### Target volume per atom of SiGe (wurtzite): scan over share of Si replaced by Sn

The aim was to find the share of Si replaced by Sn at which the volume per atom of SiGe (wurtzite) reached 23.061 Å³, within 0.200 Å³. This was answered with GFN1-xTB calculations in tblite 0.8.0. No runs were possible between or beyond the listed settings, which were 0, 33.3, 66.7 and 83.3 %.

A first run at 33.3 % gave 24.398 Å³.

The value was too high. With only one run, the direction was unknown, so a second run followed at 66.7 %, giving 26.140 Å³.

A linear estimate from the last two runs put the target at about 8 %. The run was made at 0 %, the nearest available, and gave 23.154 Å³.

This was close enough to 23.061 Å³, and the search was closed after three runs.

A record of all runs, in the order in which they were performed, is given below.

```
share replaced (%)  volume per atom (Å³)
33.3                              24.398
66.7                              26.140
0                                 23.154
```